Selecting among crystals that contain iron by density of states near the Fermi level

The question is which of 15 crystals that contain iron has a density of states near the Fermi level of 0.25 states/eV per atom, within 0.03 states/eV per atom. The density of states near the Fermi level is calculated with PBEsol in SIESTA, for one candidate at a time.

The following table gives the mean atomic mass of every candidate. This property is known in advance.

```
candidate,structure,mean atomic mass (u)
Ca2VFeO6,P4/mmm,28.3
Ca2NbFeO6,P4/mmm,32.5
FeNi,C2,57.3
Fe3NiSi2,Amm2,47.1
Fe2Ni3,C2/m,57.6
MnFeB2,I-4m2,33.1
BaYFeCuO5,P4mm,47.3
FeCoNi2,R-3m,58.0
FeNi6Pt,Pmm2,75.4
Cr3Fe3Ge2,Amm2,58.6
FeNiB2,P2_1/m,34.0
Fe5Co3,Im-3m,57.0
Fe4CoNiPt2,Amm2,91.4
Sr2FeMoSe6,Fm-3m,80.1
SrFeO2,P4/mmm,43.9
```

For crystals that contain iron, a higher mean atomic mass mostly goes with a higher density of states near the Fermi level. The search uses this as a guide. The search begins with MnFeB2, which gives 0.68 states/eV per atom. The result is too high. The next candidate is Ca2VFeO6, with a lower mean atomic mass of 28.3 u. It gives 0.26 states/eV per atom. So this crystal meets the target of 0.25 states/eV per atom. The search stops.